Finding the strain along [0001] under uniaxial stress that gives Si3Ge (P3m1) a wanted band gap

We want the band gap of Si3Ge (P3m1) to be 0.45 eV, within 0.01 eV, and vary the strain along [0001] under uniaxial stress to get there. The calculations use PBE in GPAW. Before these calculations, the structures had been relaxed with r2SCAN. The calculations are limited to -1.5, -1, -0.5 and 0 %, and no other settings are possible.

A first calculation at −1.5 % gives 0.42 eV. Next run: −0.5 %, which gives 0.48 eV. It was chosen because the first run used a setting at one end of the range and gave too low a value, so all remaining candidates lie on one side. The linear estimate from the last two runs is about −1.00 %. The nearest setting that can be used is −1 %. It gives 0.45 eV. With this, the target 0.45 eV is met within the tolerance. The search is complete.